**Finding the strain along [001] under uniaxial stress that gives PbTiO3 (P4mm) the right Debye temperature**

The question is which strain along [001] under uniaxial stress gives PbTiO3 (P4mm) a Debye temperature of 366 K, within a tolerance of 2 K. Each step is a calculation with PBEsol, carried out in Quantum ESPRESSO 7.5. Runs are available at -1.5, -0.75, 0, +0.75 and +1.5 % and at no other settings.

Starting at 0 %, the calculation returns 352 K. Since the value is too low and the direction is not yet known, a second run is made at +0.75 %. It yields 338 K. On a linear estimate, the target lies at about −0.75 %. The nearest setting that can be used is −0.75 %, and it gives 362 K. That moved in the right direction without quite getting there, and a run further on at −1.5 % gives 367 K. That is within the tolerance, so the search ends there, after four runs. An interpolation between the runs puts the point of exactly 366 K at roughly −1.350 %.